**A crystal with a chosen band gap among crystals that contain gallium**

There are 10 crystals that contain gallium to choose from. We want one with a band gap of 0.25 eV, give or take 0.03 eV. We calculate one candidate at a time with SCAN in GPAW. The crystal structures were relaxed with PBE+D3(BJ) before these calculations. The table below gives the known mean atomic mass of every candidate.

```
candidate,structure,mean atomic mass (u)
GaSe,P6_3/mmc,74.3
GaBiCS,R3m,80.7
GaSe,P6_3mc,74.3
GaInSe2,P6_3mc,85.6
Ga4Te2SeS,Cm,80.6
GaBPN,P-6m2,31.4
Ga2SeS,P-6m2,62.6
GaInTeSe,R3m,97.8
Ga3Se2S,Cm,66.5
GaTe,R3m,98.7
```

Earlier results for crystals that contain gallium show a trend. Those with a higher mean atomic mass mostly have a smaller band gap. I used this to choose the next candidate.

1. The first candidate is Ga4Te2SeS. Its band gap comes out as 0.72 eV.
2. That value is too high. We move to a higher mean atomic mass and take GaTe, whose mean atomic mass is 98.7 u. The result is 0.24 eV.

With 0.24 eV, GaTe meets the target. The search took two runs in total.